# Finding the biaxial strain in the (111) plane that gives TiN (rock salt) a target volume per atom

The search looks for the biaxial strain in the (111) plane that brings the volume per atom of TiN (rock salt) to 9.81 Å³ within 0.02 Å³, using PBE calculations in CP2K 2026.2. Runs are possible only at 0, +0.8, +1.6 and +2.4 %.

The search starts at 0 % with a result of 9.62 Å³. With the value too low, the search moves toward +0.8 % because stretching a crystal usually gives it more volume. That run gives 9.72 Å³.

The linear estimate from the last two runs is about +1.52 %. The next run uses the nearest available setting, +1.6 %, and gives 9.82 Å³. This meets the target 9.81 Å³ within the tolerance. The search ends here, after three runs.